At which share of Li replaced by Na does the longitudinal speed of sound of LiLuRhSb (F-43m) reach 4.13 km/s, within 0.01 km/s? Calculations with r2SCAN in the unnamed code answer this. The choice of setting is restricted to 0, 33.3, 66.7 and 100 %.

The search begins at 66.7 %, giving 4.21 km/s. This is too high, and one run does not show which way to go, so a second run follows at 0 %. It gives 4.38 km/s. A linear estimate from the last two runs puts the target near 98 %. The closest setting available is 100 %, which gives 4.13 km/s. The result is within the tolerance, so the search stops here, after three runs.